**Searching among lead-doped crystals for a prescribed change in volume per atom**

This section follows a search among 14 lead-doped crystals for a change in volume per atom of 3.53 %, within 0.20 %, in which the candidates are calculated one at a time with MACE-MPA-0+D3(BJ) in MACE.

Previous calculations have already established the distance to the site's neighbours of the candidates, and these values are listed here.

| candidate | crystal structure | defect | mean distance to neighbours (Å) |
|---|---|---|---|
| BeCdGe2P4 | I-4 | Pb-doped, cell of 40 atoms | 2.64 |
| AlInAsP | R3m | Pb-doped, cell of 28 atoms | 2.71 |
| AlGaO3 | R3 | Pb-doped, cell of 40 atoms | 2.18 |
| Sb2S3 | C2/m | Pb-doped, cell of 30 atoms | 2.77 |
| AlInO3 | R32 | Pb-doped, cell of 40 atoms | 2.26 |
| MgZnAl4O8 | F-43m | Pb-doped, cell of 28 atoms | 2.22 |
| GaIn3P4 | P-43m | Pb-doped, cell of 32 atoms | 2.67 |
| AlPO4 | C222_1 | Pb-doped, cell of 24 atoms | 2.28 |
| MnAlFe2 | Immm | Pb-doped, +0.75% biaxial strain in the (100) plane, cell of 32 atoms | 2.57 |
| AlGa2In3P6 | Cm | Pb-doped, cell of 36 atoms | 2.70 |
| Al2O3 | C2/m | Pb-doped, cell of 40 atoms | 2.09 |
| In6Te3Se2S | P3m1 | Pb-doped, cell of 48 atoms | 2.81 |
| GaIn3Te4 | P3m1 | Pb-doped, cell of 32 atoms | 2.91 |
| BaSr2P2O8 | R-3m | Pb-doped, cell of 26 atoms | 2.75 |

Earlier results for lead-doped crystals show that those with a larger distance to the site's neighbours mostly have a smaller change in volume per atom. This guides the choice among the candidates.

1. We begin with Pb-doped In6Te3Se2S, for which the calculation gives 0.45 %.
2. As the last result is too low, we move to Pb-doped BeCdGe2P4, whose distance to the site's neighbours is smaller at 2.64 Å, and obtain 1.79 %.
3. Being too low, this points towards a smaller distance to the site's neighbours. The candidate Pb-doped MnAlFe2, with a distance to the site's neighbours of 2.57 Å, gives 1.67 %.
4. The result for Pb-doped MnAlFe2 departs from the target, against the rule of thumb, which makes clear that the distance to the site's neighbours is not all that counts. The search proceeds nonetheless. Since the result falls short of the target, we turn to a smaller distance to the site's neighbours and take Pb-doped AlInO3, with 2.26 Å, which gives 1.14 %.
5. With Pb-doped AlInO3 the result moves away from the target rather than towards it. The distance to the site's neighbours is thus not all that matters, though it still guides the further search. Since the result falls short of the target, we turn to a smaller distance to the site's neighbours and take Pb-doped AlGaO3, with 2.18 Å, which gives 3.61 %.

That agrees with 3.53 % within the tolerance, so this crystal is the one we were looking for.